Which of 11 crystals that contain gallium has a minimum direct gap of 3.2 eV, within 0.1 eV? We calculate the minimum direct gap of one candidate at a time with LDA in GPAW. All calculations start from crystal structures that HSE06 has already relaxed.

The following table gives the known mean atomic mass of each candidate.

| candidate | structure | mean atomic mass (u) |
|---|---|---|
| GaCd2AuS4 | I-42m | 77.47 |
| Ga3SbN2 | Cmc2_1 | 59.82 |
| NbGaO4 | P2/c | 37.77 |
| GaCd2AgS4 | I-42m | 66.33 |
| GaCuS2 | R-3m | 49.35 |
| GaCuTe2 | I-42d | 97.12 |
| GaCd2CuS4 | I-42m | 60.79 |
| GaAlP2 | P3m1 | 39.66 |
| Ga2S3 | Cc | 47.13 |
| GaAlAs2 | P3m1 | 61.64 |
| RbGaSbH | P3m1 | 69.49 |

Earlier results for crystals that contain gallium show that those with a higher mean atomic mass mostly have a smaller minimum direct gap. This trend guides the choice of candidates.

The first candidate is GaCd2CuS4, and its minimum direct gap comes out at 0.4 eV. The result falls short. The next candidate, NbGaO4, has a lower mean atomic mass of 37.77 u and yields 3.2 eV. This crystal fits the target, and the search finishes after two runs.